We look among 12 crystals that contain indium for a minimum direct gap of 0.498 eV within 0.090 eV, calculating one candidate after another with LDA in CP2K. Before these calculations, the structures were relaxed using PBE.

Each candidate's mean atomic mass is known beforehand and given below.

```
candidate    structure  mean atomic mass (u)
Al3Ga3In2N8         Cm                    39
ScInO3             R32                    42
ZnIn2O4         spinel                    51
Sc2AlInO6           R3                    33
Ga3InN4           P3m1                    48
AlIn3Cd2O8        R-3m                    52
Ga3InN4             Cm                    48
ScInCdO4           R3m                    48
RbInSiO4          P6_3                    42
AlGaIn2O6           R3                    42
Al3InSb4           R3m                    85
InAlN2            P3m1                    42
```

In earlier results for crystals that contain indium, mean atomic masses and minimum direct gaps mostly move in opposite directions, a higher mean atomic mass going with a smaller minimum direct gap. This guides the choice.

The first run, for Sc2AlInO6, gives 3.308 eV. Above the target, so a higher mean atomic mass is needed: Al3InSb4, at 85 u, gives 0.469 eV. This crystal is therefore the answer, found after two runs.